Our question concerns AlBAsN (R3m): which biaxial strain in the (0001) plane yields a density of 4.32 g/cm³ within 0.01 g/cm³? We proceed by running PBEsol calculations in Quantum ESPRESSO. Since calculations could be done at -3, -2, -1 and 0 % only, the question must be answered among these values.

The first run, at 0 %, gives 4.24 g/cm³. With the value too low, the relevant fact is that stretching a crystal usually lowers its density. Accordingly the next run uses −2 %, giving 4.39 g/cm³. From a straight line through the two latest points, the target should lie at roughly −1.1 %. A run at −1 %, the nearest setting to this, yields 4.32 g/cm³. Since this is within the tolerance of the target value, the search is complete after three runs.